## Finding a crystal with a set effective electron mass among crystals of two elements

Which of these 13 crystals of two elements has an effective electron mass of 0.594 mₑ, within 0.050 mₑ? To answer that, the candidates were calculated one at a time with PBE in VASP 6.6.1. The table below lists the minimum direct gap for each candidate, as known from earlier calculations.

```json
[
  {"candidate": "Al2O3 (Pnnm)", "minimum direct gap (eV)": 3.40},
  {"candidate": "NaH (rock salt)", "minimum direct gap (eV)": 4.62},
  {"candidate": "ZrO2 (Pbcn)", "minimum direct gap (eV)": 4.24},
  {"candidate": "Si3Ge (P-3m1)", "minimum direct gap (eV)": 0.62},
  {"candidate": "HfO2 (P2_1/c)", "minimum direct gap (eV)": 4.07},
  {"candidate": "LaF3 (Fm-3m)", "minimum direct gap (eV)": 4.99},
  {"candidate": "SnC (R3m)", "minimum direct gap (eV)": 0.68},
  {"candidate": "SnO2 (I4_1/amd)", "minimum direct gap (eV)": 1.61},
  {"candidate": "Y2O3 (R-3c)", "minimum direct gap (eV)": 4.61},
  {"candidate": "AlH3 (R-3c)", "minimum direct gap (eV)": 2.28},
  {"candidate": "BaO2 (I4/mmm)", "minimum direct gap (eV)": 2.34},
  {"candidate": "HfO2 (I4_1/amd)", "minimum direct gap (eV)": 4.68},
  {"candidate": "As2O3 (P-3m1)", "minimum direct gap (eV)": 1.68}
]
```

The choice is guided by earlier results for crystals of two elements: in those, a larger minimum direct gap mostly came with a larger effective electron mass.

For the first run I took LaF3, and the result is 6.830 mₑ. Too high, so the next choice is a crystal whose minimum direct gap is smaller. That is Si3Ge, at 0.62 eV, and it comes out at 0.296 mₑ. A linear estimate from the last two runs gives a minimum direct gap of roughly 0.82 eV. The nearest crystal still available is SnC (0.68 eV), with a result of 0.068 mₑ. The result for SnC moved away from the target, against the rule of thumb, so the minimum direct gap is not all that counts. The search goes on. Since the value falls short, the next candidate is SnO2, whose minimum direct gap of 1.61 eV is larger. The result is 0.204 mₑ. A straight line through the last two results puts the target at a minimum direct gap of about 4.28 eV. Of the crystals left, ZrO2 comes nearest (4.24 eV), and it gives 1.447 mₑ. From a linear estimate based on the last two results, a minimum direct gap of about 2.44 eV is needed. Among the remaining crystals BaO2, at 2.34 eV, is nearest to that. It gives 0.588 mₑ. This crystal is the answer, since its result is within the tolerance of the target.